The question is which of 12 crystals of space group P3m1 that contain molybdenum has a maximum zone-centre phonon frequency without LO shift of 218.2 cm⁻¹, within 20.0 cm⁻¹. To answer it, the maximum zone-centre phonon frequency without LO shift is calculated with SevenNet-l3i5 in SevenNet, one candidate after the other. For each candidate, the volume per atom is already available from earlier calculations.

```
candidate   volume per atom (Å³)
TaVMoC3                    10.29
Zr3AlMo2N6                 11.16
HfMoN                      13.48
RuMo3CN3                   10.48
RuMoN2                     10.54
Ti2NbMoN4                  10.51
CrMoCN                      9.69
Re7Mo3                     15.51
TaMoAsC                    13.78
MnCoMo2Ge2                 13.77
ZrMo3CN3                   10.80
VMoN2                       9.57
```

Earlier results indicate that, for crystals of space group P3m1 that contain molybdenum, the maximum zone-centre phonon frequency without LO shift is mostly lower where the volume per atom is larger. The choice of candidates follows this pattern.

The first candidate is VMoN2, and its maximum zone-centre phonon frequency without LO shift comes out as 683.2 cm⁻¹.

Since the value is too high, we turn to TaMoAsC, with a larger volume per atom of 13.78 Å³. The result is 610.1 cm⁻¹.

This is too high, so a crystal with a larger volume per atom is tried next: Re7Mo3, whose volume per atom is 15.51 Å³. It gives 210.9 cm⁻¹.

The result is close enough to 218.2 cm⁻¹, so this crystal is the one the search was looking for.